# Searching crystals that contain ruthenium for a given density of states near the Fermi level

Among 15 crystals that contain ruthenium I want to find one with a density of states near the Fermi level of 0.56 states/eV per atom, within 0.05 states/eV per atom. The density of states near the Fermi level is computed with LAK in VASP for one candidate after another.

For every candidate the mean atomic mass is known in advance, as the following table shows.

| candidate | structure | mean atomic mass (u) |
|---|---|---|
| SrCaRu2O6 | Fm-3m | 43 |
| TiTaCo5Ru | Pmm2 | 78 |
| NbCo2Ru | P4/mmm | 78 |
| TaRu2 | P6_422 | 128 |
| Ru4AsP | P4mm | 85 |
| LaRu2P2 | I4/mmm | 81 |
| NbAlRu2 | Heusler | 81 |
| IrRu | R-3m | 147 |
| PtRu | WC type | 148 |
| BaRu2P2 | I4/mmm | 80 |
| CoRuSiGe | P4mm | 65 |
| VRu | CsCl type | 76 |
| NiRuSiGe | P4mm | 65 |
| CoRu5Mo2 | Amm2 | 95 |
| NiRu3 | Pmm2 | 90 |

Earlier results tell me that, for crystals that contain ruthenium, the density of states near the Fermi level mostly follows the mean atomic mass. This guides which candidate I try next.

Starting with IrRu, I get 0.92 states/eV per atom. The result is too high. The next candidate should have a lower mean atomic mass, so I take TaRu2, with 128 u, and obtain 1.23 states/eV per atom. Contrary to what the rule of thumb suggests, TaRu2 is further from the target than before. The mean atomic mass alone does not settle the matter, so I go on. Since the value lies above the target, I choose a crystal with a lower mean atomic mass. This is LaRu2P2 (81 u), which gives 0.53 states/eV per atom. This is near enough to 0.56 states/eV per atom, and I take this crystal as the one sought.